Search among crystals that contain barium for a target density

Which of 8 crystals that contain barium has a density of 5.794 g/cm³, within 0.030 g/cm³? We calculate the density for one candidate at a time, with BLYP+D3(BJ) in VASP. Each candidate's mean atomic mass is known beforehand:

```
candidate,mean atomic mass (u)
Ba2IBrF2 (P4mm),87
BaZrO3 (cubic perovskite),55
BaTiO3 (Cm),47
BaS (rock salt),85
Ba2CaMoO6 (Fm-3m),51
BaTiO3 (Amm2),47
BaO2 (I4/mmm),56
BaTiO3 (R3m),47
```

Earlier results show that for crystals that contain barium the mean atomic mass and the density mostly move in opposite directions: a higher mean atomic mass, a lower density. The choice follows this rule. We start with Ba2IBrF2. Its density comes out as 5.199 g/cm³. Since the value is too low, we pick BaZrO3, whose mean atomic mass is lower at 55 u. The result is 6.091 g/cm³. Above target. The next candidate, BaO2, has a higher mean atomic mass of 56 u and gives 5.443 g/cm³. With all three runs done, the search has not reached its target of 5.794 g/cm³. The mean atomic mass sought should fall between 55 u and 56 u, as the results and the search rule indicate, but the untried candidates all lie outside that range. The closest value, 6.091 g/cm³, belongs to BaZrO3.